### Finding a crystal with a set volume per atom among crystals of the WC type

To find which of 12 crystals of the WC type reaches a volume per atom of 9.0 Å³ within 0.9 Å³, we ran PBE calculations in the unnamed code, one candidate at a time. Each candidate's mean atomic mass was available before the search:

| candidate | mean atomic mass (u) |
|---|---|
| InHg | 158 |
| CaEu | 96 |
| AlN | 20 |
| InN | 64 |
| TiCo | 53 |
| AlCu | 45 |
| VN | 32 |
| TaC | 96 |
| PbBi | 208 |
| AlRh | 65 |
| AlAg | 67 |
| WC | 98 |

The choice followed earlier results for crystals of the WC type, in which a higher mean atomic mass was mostly accompanied by a larger volume per atom.

1. First calculated was TiCo, with a volume per atom of 13.6 Å³.
2. Too high. The next candidate, VN, had a lower mean atomic mass of 32 u and came out at 8.6 Å³.

The result was within the tolerance, and the search ended with this crystal.